Searching crystals that contain lanthanum for a chosen refractive index

The search is for one of 9 crystals that contain lanthanum with a refractive index of 1.570, give or take 0.030. Each candidate is calculated in turn with PBEsol in the unnamed code. From previous calculations, the candidates have these values of minimum direct gap:

| candidate | structure | minimum direct gap (eV) |
|---|---|---|
| LaYAl2O6 | R32 | 4.6 |
| LaCuO2 | R-3m | 2.4 |
| LaYAl2O6 | Imm2 | 4.1 |
| LaYSe3 | Pnma | 1.7 |
| La2MgHfO6 | R-3 | 4.4 |
| Ba2LaTaO6 | C2/m | 3.7 |
| La2MgGeO6 | R-3 | 4.5 |
| Ca2LaTaO6 | C2/m | 3.6 |
| LaSc2F9 | Cmmm | 6.2 |

For crystals that contain lanthanum, earlier results show that minimum direct gap and refractive index tend to move in opposite directions: a larger minimum direct gap mostly means a lower refractive index. We use this to pick the next candidate.

LaYSe3 goes first, and its refractive index comes out at 2.905. The result is above the target, so we turn to a crystal with a larger minimum direct gap, namely LaSc2F9 (6.2 eV), which gives 1.472. That is too low, so the next pick has a smaller minimum direct gap: LaYAl2O6 (R32), at 4.6 eV. It gives 2.128. After three runs, the search comes up empty. Going by the results so far and the rule that guided the search, the crystal we want should have a minimum direct gap between 4.6 eV and 6.2 eV, yet none of the remaining candidates falls in that window. The closest result was that of LaSc2F9, at 1.472.